At which biaxial strain in the (0001) plane does the density of ZrMoN2 (P-6m2) reach 7.01 g/cm³, within 0.01 g/cm³? This is answered by calculations with r2SCAN in VASP 6.6.1. Only the settings -0.5, 0, +0.5 and +1 % can be computed.

At +1 %, the starting point, the result is 6.85 g/cm³.

So far the value is too low. It is known that stretching a crystal usually lowers its density. The search therefore moves to +0.5 %, with the result 6.90 g/cm³.

From a linear estimate based on the last two runs, the target should be reached at roughly -0.60 %. The nearest available setting is -0.5 %, so the next run is made there. It gives 7.01 g/cm³.

The answer is therefore -0.5 %, which gives 7.01 g/cm³. The search required three runs.